### Target density search across crystals of space group Amm2

We go through 14 crystals of space group Amm2 one at a time, computing the density with PBEsol in VASP, until one lands within 0.300 g/cm³ of 10.963 g/cm³.

The table below gives the mean atomic mass, known in advance, for each candidate.

```
candidate,mean atomic mass (u)
Co3NiSi3Ge,49.05
GaIn2W2C,113.18
Sr2ZrRuO6,46.35
TaNb5P6,69.28
Ca8Bi3SbO2,78.67
Al12CuRu,34.89
Hg8Te6SeS,155.08
MgTaVO6,39.13
TaTlF8,53.73
K3Ta2NbB2O12,39.29
TaNiH,80.22
HfSi3Ge2C2,54.00
SrCa3Zn2N4,39.46
KYHf2Te6,125.06
```

Among crystals of space group Amm2, a higher mean atomic mass mostly goes with a higher density, according to earlier results. The search uses this to pick candidates.

TaTlF8 goes first, with a density of 6.493 g/cm³. We need a higher value and turn to GaIn2W2C, with a higher mean atomic mass of 113.18 u. It returns 10.951 g/cm³. That matches 10.963 g/cm³, and the search ends with this crystal after two runs.